We look for the biaxial strain in the (001) plane that brings the density of PbSe (rock salt) to 7.900 g/cm³ (tolerance 0.030 g/cm³), using PBEsol in SIESTA 5.4.2. Runs are possible only at -2, -1, 0, +1 and +2 %.

The first run, at 0 %, gives 8.191 g/cm³. With the value too high, the search turns to +2 %, because stretching a crystal usually lowers its density. The run gives 7.899 g/cm³. That is within the tolerance. The search ends after two runs. Between the runs, an interpolation puts exactly 7.900 g/cm³ at about +1.99 %.